### Screening of crystals that contain fluorine for a given band gap

Among 10 crystals that contain fluorine, we searched for one with a band gap of 9.1 eV to within 0.2 eV. Each candidate was calculated in turn with revTPSS as implemented in VASP. The calculations used structures that had previously been relaxed with r2SCAN.

The mean atomic mass of each candidate is already known and is listed below.

| candidate | structure | mean atomic mass (u) |
|---|---|---|
| AgHF2 | R-3m | 36.7 |
| KCaCO3F | P-6m2 | 22.6 |
| CsRbAg2F6 | I422 | 54.8 |
| BeF2 | P3_121 | 15.7 |
| CdF2 | fluorite | 50.1 |
| PbF2 | Pnma | 81.7 |
| InF3 | R-3c | 43.0 |
| CsRbAg2F6 | P4/mmm | 54.8 |
| VCuCl2F | P2/m | 40.9 |
| AgAuF4 | I4/mcm | 63.5 |

The search is guided by a trend seen in earlier results for crystals that contain fluorine. In these, a higher mean atomic mass is mostly accompanied by a smaller band gap.

We started with KCaCO3F, which gave 4.8 eV.

The value was too low. The next candidate, BeF2, has a lower mean atomic mass of 15.7 u, and it gave 9.0 eV.

It is therefore the crystal that was looked for. The search required two runs.